Tuning the bulk modulus of Si (diamond) by share of Si replaced by Ge

The aim is to find the share of Si replaced by Ge that brings the bulk modulus of Si (diamond) to 94 GPa, to within 1 GPa. Each run is a calculation with PBEsol in GPAW. Calculations are available only at 0, 37.5, 50, 87.5 and 100 %.

Starting at 87.5 %, the result is 72 GPa.

As the value falls short of the target and the direction is not yet known, the next run is at 37.5 %. It gives 85 GPa.

Drawing a straight line through the last two results puts the target near 3 %. The run is made at 0 %, the nearest available setting, and gives 94 GPa.

This meets the target of 94 GPa within the tolerance, which ends the search.